Among 11 antimony-doped crystals, a crystal with a substitution energy of 0.492 eV, to within 0.100 eV, was sought. Candidates were calculated one after another with PET-OMat-S, using UPET.

Values of the change in volume per atom for each candidate were available from earlier calculations and are listed in the following table.

<table>
<tr><th>candidate</th><th>crystal structure</th><th>defect</th><th>change in volume (%)</th></tr>
<tr><td>In2AsP</td><td>Pmn2_1</td><td>Sb-doped, cell of 32 atoms</td><td>1.36</td></tr>
<tr><td>Pt3IrSi4</td><td>Pm</td><td>Sb-doped, cell of 32 atoms</td><td>2.34</td></tr>
<tr><td>MoSi2</td><td>P6_222</td><td>Sb-doped, cell of 27 atoms</td><td>2.93</td></tr>
<tr><td>Al3AsP2</td><td>P3m1</td><td>Sb-doped, cell of 24 atoms</td><td>2.21</td></tr>
<tr><td>KAgGeF6</td><td>F-43m</td><td>Sb-doped, cell of 36 atoms</td><td>3.74</td></tr>
<tr><td>NaLiSn4As4</td><td>P2/m</td><td>Sb-doped, cell of 30 atoms</td><td>0.37</td></tr>
<tr><td>Si7Ge5</td><td>R3</td><td>Sb-doped, cell of 24 atoms</td><td>2.12</td></tr>
<tr><td>Zn5HgSe3S3</td><td>P3m1</td><td>Sb-doped, cell of 36 atoms</td><td>2.02</td></tr>
<tr><td>CdPbTe2</td><td>R-3m</td><td>Sb-doped, cell of 28 atoms</td><td>-0.20</td></tr>
<tr><td>NbCrN</td><td>P4/nmm</td><td>Sb-doped, cell of 24 atoms</td><td>2.41</td></tr>
<tr><td>MoSiC2</td><td>P3m1</td><td>Sb-doped, cell of 32 atoms</td><td>2.92</td></tr>
</table>

For antimony-doped crystals, previous results indicated that the change in volume per atom and the substitution energy mostly rose together, those with a larger change in volume per atom having a higher substitution energy. This informed the selection. For Sb-doped KAgGeF6, the first candidate, the calculated substitution energy was 1.251 eV. Being too high, the result led to the choice of Sb-doped MoSi2, a crystal with a smaller change in volume per atom of 2.93 %, which yielded 2.581 eV. The value for Sb-doped MoSi2 departed from the target rather than approaching it, indicating that factors other than the change in volume per atom were involved. To lower the result, a candidate with a smaller change in volume per atom was selected, namely Sb-doped In2AsP (1.36 %). It gave 0.438 eV. This crystal matched the target of 0.492 eV, and the search ended after three runs.